Calculations with PET-OMat-S in UPET 0.3.1, performed for one candidate at a time, were used to find which of 16 zinc vacancies has a defect formation energy of 2.33 eV, within 0.10 eV. For each candidate, the table below lists the outward shift of the neighbours from earlier calculations.

```
candidate     crystal structure                                                                 defect  mean outward shift of neighbours (Å)
MgZnCdS3                   P3m1                                           Zn vacancy, cell of 23 atoms                                  0.11
ZnTe                zinc blende                                           Zn vacancy, cell of 31 atoms                                 -0.16
ZnIn2S4                       –                                    Zn vacancy, sheet, cell of 27 atoms                                  0.07
ZnSiO3                      R32                                           Zn vacancy, cell of 39 atoms                                  0.07
Zn4CdTe4Se                  R3m                             Zn vacancy (site 1 of 4), cell of 29 atoms                                 -0.10
MgZn2Te3                  P-4m2                             Zn vacancy (site 1 of 2), cell of 23 atoms                                 -0.09
ZnCd2TeSeS                 Pmm2                    Zn vacancy (next to 2 S and 2 Te), cell of 23 atoms                                 -0.03
Mg4ZnO5                    R-3m                                           Zn vacancy, cell of 39 atoms                                  0.08
ZnGeP2                    P-4m2                                           Zn vacancy, cell of 31 atoms                                 -0.24
Mg3Zn5S8                     Pm                             Zn vacancy (site 5 of 5), cell of 31 atoms                                  0.07
MgZnO2                   Pmn2_1  Zn vacancy, +0.8% biaxial strain in the (001) plane, cell of 31 atoms                                  0.21
Zn2PI                         –                      Zn vacancy (3-fold site), sheet, cell of 35 atoms                                  0.04
CdZnS2                     P3m1                                           Zn vacancy, cell of 35 atoms                                  0.02
ZnHgSe2                     R3m                                           Zn vacancy, cell of 27 atoms                                 -0.06
Zn2Cd2TeSe2S               P3m1                    Zn vacancy (next to 3 S and 1 Se), cell of 31 atoms                                  0.04
Zn3Se2S                  P6_3mc                    Zn vacancy (next to 3 S and 1 Se), cell of 35 atoms                                  0.02
```

Among zinc vacancies, a larger outward shift of the neighbours has mostly gone with a higher defect formation energy in earlier results. The search was guided by this relation. With the Zn vacancy in Zn2PI as the first candidate, the defect formation energy is 2.84 eV. With the value above the target, we turned to the Zn vacancy in ZnCd2TeSeS, whose outward shift of the neighbours is smaller at -0.03 Å, giving 2.60 eV. From the last two results, a straight line meets the target at an outward shift of the neighbours of roughly -0.11 Å. Among those left, the Zn vacancy in Zn4CdTe4Se is nearest with -0.10 Å, and its result is 2.24 eV. The search among crystals stopped here, with the sought crystal identified after three runs.